Here the question is at what share of Zn replaced by Mg the volume per atom of ZnSiN2 (R3m) comes to 10.55 Å³ within 0.03 Å³, and it is answered by PET-OMAD-S+D3(BJ) calculations run in UPET. Only the settings 0, 33.3, 66.7 and 100 % were accessible in the calculations.

The search begins at 33.3 %, where the result is 10.36 Å³. A second run at 0 % is needed, since the first value lies below the target and says nothing about the direction. It returns 10.26 Å³. From a straight line through the two most recent results, the target should be met at roughly 97 %. At 100 %, the nearest available setting, the result is 10.65 Å³. A linear estimate from the last two points puts the target near 74 %, so the next run is at 66.7 %, the closest available setting. It yields 10.49 Å³. Although 10.55 Å³ falls between the results for the neighbouring settings 66.7 % and 100 %, neither comes within the tolerance. Of the two, 66.7 % is closer, giving 10.49 Å³. Interpolating linearly between them places the target at about 79 %.